Finding the biaxial strain in the (0001) plane at which NbWMo2Se8 (P3m1) reaches a given density

We wish to determine the biaxial strain in the (0001) plane for which NbWMo2Se8 (P3m1) has a density of 8.01 g/cm³, allowing a tolerance of 0.02 g/cm³. Each trial is a calculation with GFN1-xTB, carried out in tblite. Only the settings -3, -2, -1 and 0 % may be used for runs. Intermediate values are not accessible.

Starting at -2 %, we obtain 8.29 g/cm³. Because stretching a crystal usually lowers its density, a result that is too high tells us on which side of the current setting to look. The next run uses 0 % and yields 8.01 g/cm³. This agrees with the target within the tolerance, and the search concludes.